This search seeks the pressure for which AlBiAsP (Pmm2) has a lattice parameter a of 4.1068 Å, with a tolerance of 0.0040 Å. Each run is a SevenNet-l3i5 calculation performed in SevenNet. Within this study, a crystal can be evaluated at 0, 0.5, 1 and 2 GPa only.

The initial setting is 2 GPa. This gives 4.0371 Å. So far the value is too low. It is known that pressure usually shortens the lattice parameters. The search therefore moves to 0.5 GPa, and the result is 4.0893 Å. A linear estimate from the last two runs places the target near 0.00 GPa. The closest setting available is 0 GPa, which yields 4.1075 Å. This value satisfies the tolerance, and the search therefore ends.

The following table summarises all runs in the sequence in which they were performed.

```
pressure (GPa)	a (Å)
2	4.0371
0.5	4.0893
0	4.1075
```